The aim is to find the pressure at which the minimum direct gap of Zn4SeS3 (P-43m) reaches 2.009 eV within 0.020 eV. Each run uses PBEsol in VASP. Only the settings 0, 5, 10 and 15 GPa are available for calculation.

The first run, at 0 GPa, gives 1.789 eV. A value that is too low at the end of the range leaves only one direction open. This was the case for the first run. The next run used 5 GPa. The calculation gave 2.005 eV. The deviation from 2.009 eV is within the tolerance. In total, the search took two runs.